## Which of the crystals that contain hafnium has the wanted maximum zone-centre phonon frequency without LO shift

Which of these 10 crystals that contain hafnium has a maximum zone-centre phonon frequency without LO shift of 299 cm⁻¹, within 20 cm⁻¹? We find out by calculating one candidate after another with PBEsol in GPAW 26.7.0.

The table lists the bulk modulus of every candidate, taken from earlier calculations.

```
candidate              bulk modulus (GPa)
Sr3HfTi2O9 (P-3m1)                    180
HfGeO4 (Cmmm)                         233
HfZn2 (cubic Laves)                   126
HfSiC2 (P-4m2)                        176
BaHf2PbO6 (Pmm2)                      159
Hf2GeSnO8 (Cmm2)                      219
HfPtGe (half-Heusler)                 165
Hf2SiGeO8 (I-4)                       247
HfTiB2 (P4/mmm)                       180
HfTa2C3 (P-3m1)                       315
```

Among crystals that contain hafnium, a higher bulk modulus has mostly gone with a higher maximum zone-centre phonon frequency without LO shift in earlier results, so the search uses that.

First candidate: HfTa2C3. Its maximum zone-centre phonon frequency without LO shift comes out at 665 cm⁻¹. The result is above the target, so we move to a lower bulk modulus. Hf2GeSnO8 has 219 GPa and gives 791 cm⁻¹. Hf2GeSnO8 moves us away from the target instead of toward it. The bulk modulus alone does not settle it. We go on searching. Since that is too high, we pick a crystal with a lower bulk modulus, namely HfZn2 at 126 GPa. It gives 289 cm⁻¹. That matches the target of 299 cm⁻¹, so this crystal is the one, found after three runs.